We search for the biaxial strain in the (10-10) plane that sets the maximum zone-centre phonon frequency without LO shift of Al2PN (P3m1) to 652 cm⁻¹ within 2 cm⁻¹. Each run uses PBE in Quantum ESPRESSO. Calculations are available only at -2.25, -1.5, -0.75 and 0 %.

Our first run uses 0 % and returns 628 cm⁻¹. At the edge of the available range, the first setting gives a value below the target. The search is thus restricted to one side. Setting −1.5 % is tried next and yields 651 cm⁻¹. With this result inside the tolerance, the search stops.